A crystal with a set interlayer binding energy, sought among sheets that contain selenium

Which of 10 sheets that contain selenium has an interlayer binding energy of 0.154 J/m², to within 0.006 J/m²? To answer this, the interlayer binding energy is calculated for one candidate at a time, with LDA in GPAW 26.7.0.

For each candidate, the layer spacing is already known from previous calculations. These values are collected below.

| candidate | form | layer spacing (Å) |
|---|---|---|
| ScGe2SbSe5 | turned 180°, Se over a deeper Se | 15.72 |
| GaInSe2 | parallel, Se over a hollow | 8.02 |
| WSeS | turned 180°, S over W | 6.23 |
| Sb2TeSe2 | turned 180°, Se over Se | 9.62 |
| In2SeS | parallel, S over In | 8.01 |
| HfSeS | parallel, S over Hf | 6.03 |
| GeSeS | turned 180°, S over Se | 6.56 |
| BiAsTeSe2 | parallel, Te over Bi | 9.64 |
| WTeSe | parallel, Se over Te | 7.44 |
| WSe2 | turned 180°, Se over Se | 7.10 |

Since earlier results for sheets that contain selenium show the interlayer binding energy mostly to be higher when the layer spacing is larger, the candidates are chosen with this in mind. First, Sb2TeSe2 is calculated, giving 0.264 J/m². The result is above the target. We therefore move to a smaller layer spacing and take WSeS (6.23 Å), which gives 0.212 J/m². That is too high, so the next candidate is a crystal with a smaller layer spacing: HfSeS, whose layer spacing is 6.03 Å. It gives 0.153 J/m². This is the crystal that was sought, so the search stops after three runs.